### The share of Ga replaced by Al at which Ga4Bi2SbP (I-42m) reaches a chosen density

For Ga4Bi2SbP (I-42m), the aim was to find the share of Ga replaced by Al at which the density reaches 5.0 g/cm³, to within 0.1 g/cm³. The calculations were made with PET-MAD-S 1.6 in UPET 0.3.1. Runs are possible only at the following settings: 0, 25, 50, 75 and 100 %.

The first run, at 25 %, gave 6.0 g/cm³.

This value is too high. As one run does not show which way to go, I tried 50 % next, which gave 5.7 g/cm³.

The last step went the right way but not far enough, so I went further, to 100 %. It gave 5.0 g/cm³.

As this is within the tolerance, no further runs were needed. The search took three runs in total.